Adjusting the pressure to set the maximum zone-centre phonon frequency without LO shift of MgZn2O3 (P-3m1)

Let us ask at what pressure the maximum zone-centre phonon frequency without LO shift of MgZn2O3 (P-3m1) equals 587.19 cm⁻¹, allowing a tolerance of 2.00 cm⁻¹. The answer comes from calculations with PBE, made in VASP. Calculations are available only at the following settings: 0, 3, 6, 9 and 12 GPa.

We begin at 6 GPa and obtain 565.91 cm⁻¹. Since the value is too low and a single run gives no direction, a further run follows at 3 GPa. It gives 554.37 cm⁻¹. A straight line through the last two runs reaches the target at about 11.5 GPa. The nearest setting available is 12 GPa, which gives 587.37 cm⁻¹. At 12 GPa we obtain 587.37 cm⁻¹, which meets the target of 587.19 cm⁻¹. The search took three runs.